### Target defect formation energy among zirconium vacancies

The question here is which of 12 zirconium vacancies has a defect formation energy of 2.296 eV, to within 0.500 eV. We calculate the defect formation energy for one candidate at a time with SevenNet-l3i5 in SevenNet 0.13.0.

We already have the outward shifts of the neighbours of all the candidates from earlier work:

| candidate | crystal structure | defect | mean outward shift of neighbours (Å) |
|---|---|---|---|
| Zr2CuSb3 | P-4m2 | Zr vacancy, cell of 23 atoms | -0.07 |
| ZrCuSi2 | P4/nmm | Zr vacancy, cell of 31 atoms | -0.10 |
| Sc3ZrN4 | Pm-3m | Zr vacancy, cell of 31 atoms | 0.12 |
| Ba2ZrTiO6 | Fm-3m | Zr vacancy, cell of 39 atoms | 0.12 |
| Zr2Sn2SeS7 | Cm | Zr vacancy (next to 5 S and 1 Se), cell of 23 atoms | -0.20 |
| Zr3NbN4 | Cmmm | Zr vacancy (site 1 of 2), cell of 31 atoms | 0.09 |
| ZrSO | P4/nmm | Zr vacancy, cell of 23 atoms | 0.22 |
| Zr2SiGeO8 | I-4 | Zr vacancy (site 2 of 2), cell of 23 atoms | 0.22 |
| Zr2As3Se | P4mm | Zr vacancy (next to 8 As and 1 Se), cell of 23 atoms | -0.05 |
| Zr2SN2 | P6_3/mmc | Zr vacancy, cell of 39 atoms | 0.18 |
| ZrTi2O | Cmmm | Zr vacancy (4-fold site), cell of 31 atoms | 0.06 |
| ZrHf2C3 | P-3m1 | Zr vacancy, cell of 23 atoms | 0.08 |

For zirconium vacancies, previous results suggest that the defect formation energy is usually higher when the outward shift of the neighbours is larger. This steers the search.

1. The first candidate is the Zr vacancy in Zr2As3Se, and its defect formation energy comes out as 3.507 eV.
2. This is above the target, so we move to a crystal with a smaller outward shift of the neighbours, namely the Zr vacancy in Zr2CuSb3 (-0.07 Å), which gives 2.243 eV.

This is the crystal we were looking for, so the search ends here.